There are 10 crystals that contain scandium to choose from. We look for one with a bulk modulus of 90.0 GPa, within 6.0 GPa, calculating one candidate at a time with PET-OMat-S in UPET.

The following table gives the formation energy of the candidates. The values come from earlier calculations.

| candidate | structure | formation energy (eV/atom) |
|---|---|---|
| ScN | rock salt | −1.9723 |
| ScAlCdTe2S2 | C2 | −0.8882 |
| ScAl2GaN4 | P-42m | −1.1891 |
| ScGaB2N4 | P-42m | −0.6298 |
| Sc3TiN4 | Pm-3m | −1.9048 |
| YScAlN3 | P3m1 | −1.5172 |
| Y3Mg4Sc | Im-3m | −0.0785 |
| Sc3GaN4 | R-3m | −1.4715 |
| YSc2N3 | P-3m1 | −1.8634 |
| Sc4Te | P-42_1c | −0.3735 |

Among crystals that contain scandium, a higher formation energy has in earlier results mostly gone together with a lower bulk modulus. The search draws on this tendency. Starting with ScN, we obtain 195.8 GPa. Since the value is too high, the next candidate should have a higher formation energy. For ScAlCdTe2S2 (−0.8882 eV/atom), the result is 24.9 GPa. A straight line through the last two results puts the target at a formation energy of about −1.3012 eV/atom. Among the remaining candidates, ScAl2GaN4 comes nearest with −1.1891 eV/atom, and it gives 165.9 GPa. The rule that guided the search, together with the results obtained, points to a formation energy between −1.1891 eV/atom and −0.8882 eV/atom. No candidate that remains untried has a formation energy in this range. The search therefore ends here without a result. Of the crystals computed, ScAlCdTe2S2 came closest, with 24.9 GPa.